The goal is an entropy at 298 K of 42.9 J/(K·mol of atoms), with a tolerance of 0.4 J/(K·mol of atoms). We go through 9 crystals that contain platinum one at a time and calculate the entropy at 298 K with PET-OMAD-S in UPET 0.3.1.

Earlier calculations give the mean nearest-neighbour distance of each candidate, as listed below.

| candidate | mean nearest-neighbour distance (Å) |
|---|---|
| ZnPt6Sn (Fm-3m) | 2.784 |
| PdPt2Te6 (R-3) | 2.705 |
| CoPtO2 (R-3m) | 1.910 |
| PtSn2 (fluorite) | 2.793 |
| Pt3Ru (Cu3Au type) | 2.741 |
| PtRu2 (CdI2 type) | 2.611 |
| ScPt (CsCl type) | 2.822 |
| Cu2Pt (Immm) | 2.578 |
| Cs2PtC2 (P-3m1) | 2.208 |

For crystals that contain platinum, earlier results indicate that the mean nearest-neighbour distance and the entropy at 298 K mostly rise together. The search therefore picks candidates by their mean nearest-neighbour distance.

For the first candidate, Pt3Ru, the calculation yields an entropy at 298 K of 36.5 J/(K·mol of atoms).

Too low, so we turn to ScPt, whose mean nearest-neighbour distance of 2.822 Å is larger. It gives 42.7 J/(K·mol of atoms).

The search therefore ends with this crystal as the one sought.